The pressure that gives Ba2SrO3 (P-3m1) a chosen band gap

For Ba2SrO3 (P-3m1), the band gap depends on pressure. The aim is a value of 2.340 eV, within 0.006 eV. The calculations are done with PBE in VASP 6.6.1. The settings at which a calculation may be performed are restricted to 0, 1, 2, 3 and 4 GPa.

A first calculation at 4 GPa gives 2.307 eV. The first run used a setting at one end of the range. Its result was too low. Only settings on one side remain. The next run uses 3 GPa. It gives 2.342 eV. This result is within the tolerance. In total the search used two runs. Between the runs, the value 2.340 eV is reached at roughly 3.06 GPa. This comes from interpolation.